Search among crystals that contain magnesium for a given transverse speed of sound

Among 9 crystals that contain magnesium, one with a transverse speed of sound of 2.29 km/s, within 0.10 km/s, is sought. The transverse speed of sound is obtained with r2SCAN+D3(BJ) in VASP 6.6.1, one candidate per run.

The following table gives the known mean atomic mass of each candidate.

| candidate | structure | mean atomic mass (u) |
|---|---|---|
| MgSiAs2 | I-42d | 51 |
| MgO | rock salt | 20 |
| Mg2SeS | P-4m2 | 40 |
| Mg3Sb2 | P-3m1 | 63 |
| Mg4Te3Se | Pmm2 | 70 |
| MgSnAs2 | I-42d | 73 |
| Mg3P2 | P-3m1 | 27 |
| Mg2Si | antifluorite | 26 |
| MgGeAs2 | I-42d | 62 |

The candidates are crystals that contain magnesium. For such crystals that contain magnesium, earlier results link a higher mean atomic mass with a lower transverse speed of sound in most cases. The choice relies on this link. Mg2Si is calculated first and gives 5.12 km/s. The result is too high, so the next candidate has a higher mean atomic mass: Mg3Sb2, at 63 u. It gives 2.28 km/s. The result matches the target of 2.29 km/s within the tolerance, so this crystal is the one sought.